At what share of Hf replaced by Zr does the density of Hf4CN3 (Cmmm) come to 10.2 g/cm³, give or take 0.3 g/cm³? This search answers the question with r2SCAN calculations run in the unnamed plane-wave code. Runs are available at 0, 25, 50, 75 and 100 % and at no other settings.

At 25 %, the starting point, the calculation yields 11.8 g/cm³. The result is too high, but a single run says nothing about which way to go. A second run at 0 % gives 13.5 g/cm³. From the last two results, a linear estimate places the target at roughly 49 %. The run at 50 %, the nearest available setting, yields 10.2 g/cm³. That is within the tolerance, and the search stops here, after three runs in total.